A value of the thickness of a film with (100) faces is looked for at which the minimum direct gap of GaAlN2 (P-4m2) lies within 0.020 eV of 4.239 eV. The calculations are done in the unnamed plane-wave code with PBE0. Before these calculations, the crystal structures had been relaxed with r2SCAN. Calculations can be run only at the following settings: 4.7, 7.9, 11 and 14.1 Å.

To begin with, a calculation is made at 4.7 Å. It gives 3.444 eV. The first run was made at an end of the range, and the value obtained was too low. Only the settings on one side therefore remain, so 7.9 Å is tried next. It gives 4.096 eV. Since the last step was in the right direction but too short, the next run is made at 11 Å, further along. It gives 4.202 eV. The last step went in the right direction but not far enough. The next run is therefore made further on, at 14.1 Å, and gives 4.251 eV. The target is therefore met within the tolerance, and the search ends here after four runs.